**Selecting a crystal from crystals of four elements by its Young's modulus**

The aim is to find, among 13 crystals of four elements, a crystal with a Young's modulus of 97.69 GPa, accepted within 10.00 GPa. Each candidate is calculated separately with PET-OMat-S, using UPET 0.3.1.

The table below lists the volume per atom of each candidate, taken from earlier calculations.

```
candidate    structure  volume per atom (Å³)
ScRe2SiC          Cmcm                  15.1
SiGeSn2Pb2        P3m1                  33.7
HfSi5Ge2C4        Pmm2                  14.5
Al2GaIn2As5       Imm2                  25.8
LiMgPdSn         P-42m                  17.5
Ta4Cr3WN8        P-6m2                  10.0
YSc2Al3N6           Cm                  10.7
ZrTi2CN2          I4mm                  10.8
Al5SbAs3P           Cm                  24.2
Li2NbBiO6           R3                  11.6
CaCdSeS           Pmm2                  30.7
AlGa3Sb2As2       Fmm2                  26.9
TaNbV2Se8          P-1                  21.4
```

Among crystals of four elements, a larger volume per atom has mostly gone with a lower Young's modulus in earlier results. This trend guides the choice of candidates.

The first calculation is for ZrTi2CN2. Its Young's modulus comes out as 392.14 GPa. Since the value is too high, a candidate with a larger volume per atom is chosen next. This is CaCdSeS, whose volume per atom is 30.7 Å³, and its result is 23.53 GPa. The last two results, joined by a straight line, meet the target at a volume per atom of about 26.7 Å³. Of the remaining crystals, AlGa3Sb2As2 (26.9 Å³) is closest. It gives 82.18 GPa. From the last two points, a straight line predicts a volume per atom of roughly 25.9 Å³. The nearest remaining crystal is Al2GaIn2As5, with 25.8 Å³. It yields 81.72 GPa. The result for Al2GaIn2As5 moved away from the target, against the rule of thumb, so the volume per atom is not all that decides the outcome. The search continues. Because the value is too low, the search turns to Al5SbAs3P, which has a smaller volume per atom (24.2 Å³). The calculation gives 96.57 GPa. With this result inside the tolerance, the crystal is identified, and the workflow stops after five runs.